This search looks for the pressure that gives Ga2PN (P3m1) a mean nearest-neighbour distance of 2.0668 Å, allowing 0.0040 Å. All runs are done in SevenNet with SevenNet-l3i5. The available settings are restricted to 0, 2.5, 5 and 10 GPa.

At 10 GPa, the first calculation yields 2.0114 Å. So far the result is too low. It is known that pressure usually brings the atoms closer together. The next setting is therefore 2.5 GPa, and it yields 2.0646 Å. This is within the tolerance of the target, and the search stops after two runs.